Search among crystals of space group I-4 for a given volume per atom

Among 9 crystals of space group I-4, we search for one with a volume per atom of 11.307 Å³, within 0.500 Å³. Candidates are calculated one at a time with PBE+D3(BJ) in CP2K 2026.2.

The candidates, with their known mean atomic mass:

```json
[
  {"candidate": "In4SbAs2P", "mean atomic mass (u)": 95.2},
  {"candidate": "CsP4F13", "mean atomic mass (u)": 28.0},
  {"candidate": "SnSiO4", "mean atomic mass (u)": 35.1},
  {"candidate": "MgAg2GeS4", "mean atomic mass (u)": 55.1},
  {"candidate": "Ag2SnPbSe4", "mean atomic mass (u)": 107.2},
  {"candidate": "Li2CdSiSe4", "mean atomic mass (u)": 58.8},
  {"candidate": "BAsO4", "mean atomic mass (u)": 25.0},
  {"candidate": "LiIn2CuTe4", "mean atomic mass (u)": 101.3},
  {"candidate": "Ag2HgGeS4", "mean atomic mass (u)": 77.2}
]
```

The choice is guided by earlier results for crystals of space group I-4: where the mean atomic mass is higher, the volume per atom is mostly larger as well. The volume per atom of SnSiO4, the first candidate, comes out as 17.267 Å³. To lower the result, BAsO4 is chosen for its lower mean atomic mass of 25.0 u. It gives 11.478 Å³. With the target of 11.307 Å³ met within tolerance, this crystal ends the search. In total, two runs were made.